### Finding the biaxial strain in the (100) plane that gives WMo3Se6S2 (Cm) a chosen minimum direct gap

The aim is to find the biaxial strain in the (100) plane at which WMo3Se6S2 (Cm) has a minimum direct gap of 1.028 eV, to within 0.010 eV. Each trial setting is calculated with rev-vdW-DF2 using CP2K. The crystal structures used here had been relaxed beforehand with r2SCAN+D3(BJ). Runs are available at -4.5, -3, -1.5 and 0 % and at no other settings.

We begin at -1.5 % and obtain 1.214 eV.
The value lies above the target. One point does not show the direction of change, so we try -4.5 % next and get 1.033 eV.
That is within the tolerance, and the search stops here, after two runs in total.